The lattice parameter c of Si3Ge4Sn (Amm2) depends on the share of Ge replaced by C, and PBE runs in GPAW are used to find where it reaches 9.1911 Å, within 0.1000 Å. The set of permitted settings is limited to 0, 37.5, 62.5, 87.5 and 100 %.

The first run, at 87.5 %, gives 9.4612 Å. With one result too high and no direction known, the next run goes to 100 %. It gives 9.1428 Å. The result matches the target 9.1911 Å within the tolerance, so no further runs are needed. By interpolation, the setting for exactly 9.1911 Å is about 98.1 %.